The task: among 13 crystals of space group I4/mmm, find a crystal with a formation energy of -0.47 eV/atom, within 0.10 eV/atom. VASP with PBE+U calculates one candidate after another. The known mean atomic mass of all candidates appears in the following table.

```
candidate    mean atomic mass (u)
EuCo4Rh4Ir4                120.63
Rb2NaVF6                    35.89
Mn2Pb5BiO10                 84.16
Sr2Tl2NiO6                  67.15
Sr3Co2O5F2                  41.56
Sr2Cr2CoO6                  39.47
SrCa2Co2O6                  34.69
RbK2Mn2F7                   33.88
Sr3Mn2O7                    40.39
Cs2CrCuF6                   49.54
CaCo2F8                     28.18
GdMn4Al8                    45.60
Sr2CaV2O7                   35.77
```

The choice follows a trend from earlier results for crystals of space group I4/mmm: those with a higher mean atomic mass mostly have a higher formation energy.

The search starts with SrCa2Co2O6, whose formation energy comes out as -2.35 eV/atom.

Too low, so we pick a crystal with a higher mean atomic mass, namely Mn2Pb5BiO10 at 84.16 u. It yields -1.49 eV/atom.

Since the value is too low, we choose EuCo4Rh4Ir4, with a higher mean atomic mass of 120.63 u. The calculation gives 0.13 eV/atom.

The results collected so far and the rule behind the search point to a mean atomic mass between 84.16 u and 120.63 u. The untried candidates do not reach into this window, so the search closes without a find. Of the crystals computed, EuCo4Rh4Ir4 comes closest, with 0.13 eV/atom.